The task is to find the biaxial strain in the (001) plane at which the volume per atom of BaSr2Sn3O9 (P4/mmm) reaches 13.490 Å³, to within 0.030 Å³. Calculations with PET-OMAD-S+D3(BJ) in UPET 0.3.1 are used to answer it. Calculations can only be run at the following settings: -1.6, -0.8, 0, +0.8 and +1.6 %.

We began at 0 %, which gives 13.338 Å³.

It is known that stretching a crystal usually gives it more volume. As the present value is too low, the next run uses +1.6 %, which returns 13.659 Å³.

The last two runs, joined by a straight line, point to about +0.76 %. The run at +0.8 %, the nearest available, gives 13.498 Å³.

This is within tolerance of the target, so the search ends after three runs.

All calculations referred to above are set out below in the order performed.

| strain (%) | volume per atom (Å³) |
|---|---|
| 0 | 13.338 |
| 1.6 | 13.659 |
| 0.8 | 13.498 |